Among 10 crystals that contain nitrogen, we look for a minimum direct gap of 0.475 eV within 0.100 eV, calculating one candidate after another with PBE in Quantum ESPRESSO 7.5. Before these calculations, all structures were relaxed with a different method, PBEsol. The following table gives the known mean atomic mass for all candidates.

| candidate | mean atomic mass (u) |
|---|---|
| AlIn4N5 (R-3m) | 55.6 |
| Sb3N5 (Cmcm) | 54.4 |
| YSc3Ga3In2N9 (P31m) | 43.8 |
| GaAl3N4 (P-43m) | 25.8 |
| Y3Sn6N11 (P4bm) | 56.7 |
| Al3InN4 (P4/mmm) | 31.5 |
| Sc2InN3 (C2/m) | 41.1 |
| Si3Ge3N8 (Pm) | 29.6 |
| Y3Al2GaN6 (P3m1) | 39.5 |
| Y2Al2In3N7 (R3m) | 48.2 |

Among crystals that contain nitrogen, a higher mean atomic mass has mostly gone with a smaller minimum direct gap in earlier results, and the search uses this as a guide.

We begin with Y3Al2GaN6, which gives 1.804 eV.

Since the value is above the target, we turn to Sb3N5, with a higher mean atomic mass of 54.4 u. It returns 0.422 eV.

With this, the crystal that was looked for is found.